## Density of NbC (rock salt) as a function of share of Nb replaced by Ta, and where it meets the target

The task was to find, by calculation with PBEsol in Quantum ESPRESSO, the share of Nb replaced by Ta at which NbC (rock salt) has a density of 11.4 g/cm³ within 0.3 g/cm³. I should say that runs are possible at 0, 25, 50, 75 and 100 % and at nothing in between.

I started at 25 %, which gave 9.6 g/cm³. This is below the target, but a single run doesn't show which way to move. A second run at 75 % gave 13.0 g/cm³. The linear estimate from the two latest runs is about 51 %. At 50 %, the nearest setting available, the result was 11.3 g/cm³. That meets the target within the tolerance, so there was no need to go further. In all, the search used three runs.